A value of the strain along [001] under uniaxial stress is sought for which EuNb2O6 (P4/mmm) has a mean nearest-neighbour distance of 2.0258 Å, within 0.0010 Å. The mean nearest-neighbour distance is calculated with PBEsol using VASP. Runs are limited to the following settings: -2, -1, 0, +1 and +2 %.

The first run, at 0 %, gives 2.0378 Å. So far the value is too high. It is known that stretching a crystal usually moves its atoms apart, and the search is therefore moved to -1 %, where 2.0317 Å results. A linear estimate from the last two results places the target near -2.0 %. The closest setting available is -2 %, which yields 2.0253 Å. Agreement with the target within the tolerance is reached, and the search is closed, three runs having been made.